There are 9 films that contain strontium to choose from. We want one whose density of states near the Fermi level is 0.30 states/eV per atom, to within 0.02 states/eV per atom. The density of states near the Fermi level is calculated for each candidate in turn, with VASP at the PBEsol level. The mean nearest-neighbour distance of every candidate is already known from earlier calculations. Here they are.

| candidate | crystal structure | film | mean nearest-neighbour distance (Å) |
|---|---|---|---|
| SrHfSb2(11-20) | R-3m | 6.3 Å | 2.94 |
| SrMg2(10-10) | P6_3/mmc | 5.6 Å | 3.25 |
| SrCuPbO3(100) | Imm2 | 5.3 Å | 2.07 |
| SrAlGa(11-20) | – | 11 Å, Al at the surface | 2.82 |
| SrLaCd2(110) | – | 11 Å, La at the surface | 3.29 |
| SrCaN(110) | P2/m | 9.5 Å | 2.39 |
| SrIn2(10-10) | P6_3/mmc | 8.7 Å | 3.18 |
| SrCaVO4(001) | – | 13 Å, Ca at the surface | 2.08 |
| SrCo2As2(101) | I4/mmm | 11.1 Å | 2.42 |

Among films that contain strontium, a larger mean nearest-neighbour distance mostly goes with a higher density of states near the Fermi level. This comes from earlier results. It helps us pick the next candidate.

We start with SrMg2(10-10). The result is 0.86 states/eV per atom.

Since the value is too high, we look for a smaller mean nearest-neighbour distance. SrCaVO4(001) has 2.08 Å. It gives 0.40 states/eV per atom.

Too high. We move to a smaller mean nearest-neighbour distance and try SrCuPbO3(100) (2.07 Å). The result is 0.29 states/eV per atom.

This crystal meets the target of 0.30 states/eV per atom within the tolerance. We stop here, after three runs.